A target band gap among crystals that contain oxygen

Among 13 crystals that contain oxygen, the task is to identify a crystal whose band gap equals 5.7 eV within 0.2 eV. Each candidate in turn is calculated with HSE06 in VASP. Before these calculations, the structures were relaxed with a different method, PBE.

The table below lists the candidates together with their mean atomic mass, which is already known.

```
candidate         structure  mean atomic mass (u)
Mg4Se3O                 R3m                    44
TiSiO4                F-43m                    23
SiGeO4                I-4m2                    27
ZnCdSn2O4              Amm2                    60
ZrHfSiO6               P3m1                    44
Sc2HfPbO6            Pmn2_1                    57
PbZrO3     cubic perovskite                    69
HfWO4                  Cmmm                    71
Bi2SO2               I4/mmm                    96
BaTi2PbO6            P4/mmm                    54
MgNiO2                 P3m1                    29
MgZnO2               Pmn2_1                    30
LaGaIn2O6                R3                    53
```

Earlier results suggest a useful rule for crystals that contain oxygen: where the mean atomic mass is higher, the band gap is mostly smaller. The search followed this rule in choosing candidates.

For Mg4Se3O, the first candidate, the band gap is 2.3 eV. Since the result lies below the target, the next candidate should have a lower mean atomic mass. This is TiSiO4, with 23 u, and its calculation gives 5.8 eV. This crystal is therefore the one that was sought, found after two runs.